This search looks among 8 films that contain selenium for one whose ionisation energy equals 6.551 eV, within 0.080 eV. Candidates are calculated one after the other with TASK in VASP 6.6.1. The calculations start from structures that were relaxed earlier with HSE06.

Previous calculations have determined the band gap of each candidate. These values are collected in the table below.

```
candidate         crystal structure    film  band gap (eV)
Mg2CdSe3(010)                    Cc  12.7 Å           3.79
AlCdAsSe(11-20)                 R3m   4.1 Å           3.47
SrAlGaSe4(100)               P4/nbm   7.7 Å           3.55
MgSnPbSe3(11-20)               P3m1   6.2 Å           1.21
CuBSe2(110)                   I-42d   7.4 Å           1.67
Cd4HgTe4Se(010)                Imm2  11.4 Å           1.56
ZnAlAsSe(11-20)                 R3m   8.0 Å           2.92
MgSn2Pb2Se5(010)               Imm2  12.0 Å           1.56
```

The choice of candidates is guided by earlier results for films that contain selenium: there, a larger band gap mostly comes with a higher ionisation energy.

For the first candidate, Cd4HgTe4Se(010), the calculation gives 5.465 eV.

Because the value is too low, the search turns to ZnAlAsSe(11-20), which has a larger band gap (2.92 eV). The calculation gives 5.953 eV.

To bring the value up, the next candidate should have a larger band gap. The choice is SrAlGaSe4(100), at 3.55 eV, which gives 6.556 eV.

This crystal is the one that was looked for, so the search ends here.